The goal is a transverse strain of 0.276 % for Mg2ZnCdSe4 (Pm), within 0.060 %. We change the strain along [100] under uniaxial stress and calculate the transverse strain with PBE, using the unnamed plane-wave code. The available settings are -2, -1, +1 and +2 %. No other values can be used.

Run 1 is at -2 %. We get 0.606 %.

The value so far is too high. Since a crystal that is stretched in one direction usually shrinks across it, we move to -1 %. It gives 0.298 %.

This is close enough to 0.276 %. We stop after two runs.